### Reaching a set density in Al10WMo (P312) by changing the pressure

Target: a density of 5.18 g/cm³ for Al10WMo (P312), with a tolerance of 0.03 g/cm³. We vary the pressure and calculate each case with PET-OMat-S in UPET. Only 0, 4, 8, 12 and 16 GPa are possible settings for a run here.

At 0 GPa the result is 4.94 g/cm³. We are too low at the moment. We know that pressure raises the density. That points to 8 GPa, which gives 5.19 g/cm³. That lands within the tolerance around the target 5.18 g/cm³, and we stop. An interpolation between the runs puts the exact target, 5.18 g/cm³, near 7.68 GPa.